## Finding the biaxial strain in the (010) plane that gives CoRuSn2 (P2_1) the wanted density

For CoRuSn2 (P2_1), I look for the biaxial strain in the (010) plane that brings the density to 9.72 g/cm³, with a tolerance of 0.01 g/cm³. Each run is a SevenNet-0 calculation in SevenNet 0.13.0. For this question, I am limited to -1, -0.5, 0, +0.5 and +1 %.

I begin at 0 %, which gives 9.75 g/cm³. My result is too high at this point. Since stretching a crystal usually lowers its density, the next setting should be +1 %. It gives 9.69 g/cm³. The linear estimate from the last two runs puts the target at about +0.50 %. The nearest setting I can use is +0.5 %, and there I get 9.72 g/cm³. That meets the tolerance, and the search is complete.